Goal: a band gap of 2.71 eV for Al2GaInO6 (Cm), within 0.01 eV, by varying the biaxial strain in the (001) plane. All runs use LDA in SIESTA. The available settings are -1, -0.5, 0, +0.5 and +1 %. Runs at other settings are not possible.

Starting at +0.5 %, the result is 2.62 eV. This is too low, and one run does not show which way to go, so a second run is made at -0.5 %. It gives 2.68 eV. Drawing a straight line through the last two runs puts the target at about -1.00 %. The run at -1 %, nearest to it, gives 2.71 eV. This meets the target 2.71 eV within the tolerance. The search ends here, after three runs.